We search among 10 crystals with the rock-salt structure for one with a mean nearest-neighbour distance of 2.907 Å within 0.020 Å, computing one candidate at a time with MACE-MPA-0 in MACE. The candidates and their known mean atomic mass are:

| candidate | mean atomic mass (u) |
|---|---|
| ZnS | 49 |
| VH | 26 |
| TbTe | 143 |
| KH | 20 |
| CaSi | 34 |
| SiSn | 73 |
| EuS | 92 |
| SnAs | 97 |
| LaTe | 133 |
| DyAs | 119 |

Among crystals with the rock-salt structure, a higher mean atomic mass mostly goes with a larger mean nearest-neighbour distance, according to earlier results. We use this to pick the next candidate.

1. Candidate one is ZnS, which yields 2.546 Å.
2. Since the result is too low, we go to a higher mean atomic mass: SnAs, at 97 u, gives 2.880 Å.
3. To raise the result, we pick DyAs, whose mean atomic mass is higher at 119 u. The calculation gives 2.914 Å.

With its value inside the tolerance around the target of 2.907 Å, this crystal completes the search after three runs.